**Adjusting pressure to bring PbF4 (I4/mmm) to a target minimum direct gap**

I want the pressure at which PbF4 (I4/mmm) has a minimum direct gap of 1.266 eV, to within 0.010 eV. The runs are vdW-DF-cx calculations in SIESTA. My calculations are restricted to 0, 2, 4 and 8 GPa, so the answer has to come from those runs.

Run 1, at 0 GPa, gives 1.545 eV.

The first run already sat at an end of the available settings and gave a value that is too high. Only one direction is left to try. I took 2 GPa, which gives 1.437 eV.

From a straight line through the last two runs the target should lie at about 5.2 GPa. At 4 GPa, the closest I can use, I get 1.361 eV.

Taking the last two points as a straight line puts the target at roughly 6.5 GPa, so I go to 8 GPa, the nearest setting. It gives 1.271 eV.

That is inside the tolerance, and I need no further runs.